Our task is to find the thickness of a film with (11-20) faces at which MgS (wurtzite) has a band gap of 4.126 eV, within 0.001 eV. Calculations with r2SCAN, run in VASP 6.6.1, will answer it. The choice is restricted to 6, 10.1, 14.1 and 18.1 Å, since these are the only settings at which a run can be made.

At 14.1 Å, the starting point, the result is 4.124 eV. This is too low, and a single run does not tell us which way to go. A second run at 6 Å gives 3.841 eV.

The result moved the wrong way, so the next run is at 18.1 Å, in the opposite direction. It gives 4.126 eV. The search is finished, since this value is close enough to 4.126 eV. It took three runs.